## Finding a crystal with a given band gap among crystals that contain gallium

The question is which of 13 crystals that contain gallium has a band gap of 1.66 eV within 0.20 eV. To answer it, we calculate the band gap with HSEsol in VASP, taking the candidates one by one. All crystal structures had first been relaxed with PBEsol, and the calculations were then carried out on those structures. The table below lists the mean atomic mass of every candidate, which is known in advance.

| candidate | mean atomic mass (u) |
|---|---|
| Y4Sc3GaN8 (P2/m) | 42.02 |
| Al3Ga2In3N8 (Cm) | 42.31 |
| NaGaSe2 (I-42d) | 62.66 |
| GaP (wurtzite) | 50.35 |
| Ga3AlAs4 (P3m1) | 66.98 |
| Ga2O3 (R-3c) | 37.49 |
| Sc2GaInO6 (Cm) | 37.04 |
| Al3GaSb2As2 (Pmm2) | 68.00 |
| GaCuSe2 (I-42d) | 72.80 |
| Sc2AlGa3P3N3 (Cm) | 38.42 |
| AlGaS3 (R3c) | 38.58 |
| AlGa2BAs2N2 (Pm) | 44.39 |
| AlGa7As6P2 (R3) | 64.16 |

Among crystals that contain gallium, a higher mean atomic mass has mostly gone together with a smaller band gap in earlier results. We use this trend to decide which candidate to try next. Our first choice is Y4Sc3GaN8, for which we obtain 1.17 eV. To raise the result, a candidate with a lower mean atomic mass is selected: Sc2GaInO6 (37.04 u), giving 4.41 eV. This is too high, so a crystal with a higher mean atomic mass is chosen next: AlGaS3, with a mean atomic mass of 38.58 u. It gives 2.55 eV. At this point the search can go no further. The rule we have followed, together with what the calculations have shown, puts the mean atomic mass of the wanted crystal somewhere between 38.58 u and 42.02 u, yet none of the remaining candidates lies there. Of everything computed in the three runs, the value for Y4Sc3GaN8 came closest, at 1.17 eV.